Our goal was a lattice parameter a of 2.8822 Å, within 0.0050 Å, for CoNiB2 (Amm2). The question was which share of B replaced by C gave this, and we found out by calculation with PBEsol in VASP. We could only run calculations at 0, 8.33, 12.5 and 25 %, so we limited the search to these settings.

We began with a run at 0 %, which gave 2.9772 Å. We had started at one end of the range, and the result there was already too high. Because no setting lay further out on that side, the search could only continue in the other direction. The next run used 8.33 % and returned 2.9394 Å.

Using a linear estimate from the last two runs, we expected the target at about 20.9 %. The run at 25 %, the nearest available setting, gave 2.8837 Å. This met the target of 2.8822 Å within the tolerance, so we stopped.